### Screening crystals that contain germanium for a chosen band gap

The search covers 14 crystals that contain germanium, with a band gap of 2.2 eV, within 0.2 eV, as the aim. One candidate at a time is calculated with G0W0@r2SCAN in VASP. Before these calculations, the structures were relaxed with HSE06. For all candidates, the mean atomic mass is known in advance:

<table>
<tr><th>candidate</th><th>structure</th><th>mean atomic mass (u)</th></tr>
<tr><td>SiGe5N8</td><td>Pm</td><td>36</td></tr>
<tr><td>Zr2SiGeO8</td><td>I-4m2</td><td>34</td></tr>
<tr><td>Si3Ge3N8</td><td>R3</td><td>30</td></tr>
<tr><td>SiGe</td><td>P6_3mc</td><td>50</td></tr>
<tr><td>MgGeO3</td><td>R-3</td><td>29</td></tr>
<tr><td>Ge2Bi2S5</td><td>Cm</td><td>80</td></tr>
<tr><td>TiPtGe</td><td>half-Heusler</td><td>105</td></tr>
<tr><td>ZnGeS3</td><td>R-3</td><td>47</td></tr>
<tr><td>BeGeP2</td><td>I-42d</td><td>36</td></tr>
<tr><td>Mg2SiGeO6</td><td>C2/m</td><td>25</td></tr>
<tr><td>ZnGeO3</td><td>R-3</td><td>37</td></tr>
<tr><td>GeO2</td><td>I-42d</td><td>35</td></tr>
<tr><td>Ge2TeSe</td><td>R3m</td><td>88</td></tr>
<tr><td>MgBeGe2P4</td><td>I-4</td><td>38</td></tr>
</table>

Since earlier results for crystals that contain germanium mostly pair a higher mean atomic mass with a smaller band gap, the search is steered accordingly.

For Mg2SiGeO6, the first candidate, the band gap comes out as 6.7 eV. Since the result is too high, Ge2Bi2S5 is taken next, with its higher mean atomic mass of 80 u. It gives 1.0 eV. This result is too low, so a crystal with a lower mean atomic mass is taken next: SiGe, with a mean atomic mass of 50 u. It gives 1.1 eV. The result is too low, which points to a lower mean atomic mass. The next candidate is therefore MgBeGe2P4, with a mean atomic mass of 38 u, and it gives 2.1 eV. This is the crystal in question, and no further candidates need be examined.